# Which biaxial strain in the (0001) plane gives SiO2 (P3_221) the minimum direct gap we want

Here's the question. At what biaxial strain in the (0001) plane does the minimum direct gap of SiO2 (P3_221) reach 7.832 eV, within 0.010 eV? We answer it with HSE06@PBE calculations in GPAW. Before these runs, the structures had already been relaxed, using PBE. The choices are -2.4, -1.2, 0, +1.2 and +2.4 %. Those are the only settings we can run.

At +2.4 %, the result is 7.683 eV. That's our starting point. Too low at the extreme setting. So we can drop that end and look only the other way. +1.2 % is next. The result is 7.778 eV. A linear estimate from the last two runs says about +0.5 %. Closest available is 0 %. It gives 7.834 eV. Target met. At 0 % the result is 7.834 eV, after three runs in total.